The aim is to find which of 13 crystals of space group P3m1 has a density of states near the Fermi level of 0.8 states/eV per atom, to within 0.1 states/eV per atom. The density of states near the Fermi level is calculated for one candidate at a time with PBEsol in VASP. Earlier calculations give the following values of volume per atom for the candidates.

\begin{tabular}{lr}
\hline
candidate & volume per atom (Å³) \\
\hline
CdCu3O4 & 12.2 \\
CuSbSe2 & 25.0 \\
AlRh & 14.2 \\
In2AgAuPd2 & 17.1 \\
B4AsN3 & 7.5 \\
GaIn2BiP2 & 27.3 \\
Cu2GeTe2S & 19.2 \\
Co3Cu2Pd & 11.6 \\
Al2InBSb4 & 27.6 \\
TiCo2Cu & 11.9 \\
Si4Ge3Sn & 22.5 \\
Fe2CoNi & 10.0 \\
Ti3Al3C4 & 12.1 \\
\hline
\end{tabular}

Previous results show a tendency, within crystals of space group P3m1, for a larger volume per atom to go with a lower density of states near the Fermi level. This informs the order in which candidates are examined.

A first calculation, for Al2InBSb4, returns 0.1 states/eV per atom. The value falls short of the target, so the next candidate should have a smaller volume per atom. In2AgAuPd2, at 17.1 Å³, gives 0.4 states/eV per atom. This is too low, so a crystal with a smaller volume per atom comes next: Co3Cu2Pd, whose volume per atom is 11.6 Å³. It gives 0.8 states/eV per atom. With this the search is complete after three runs: this is the crystal required.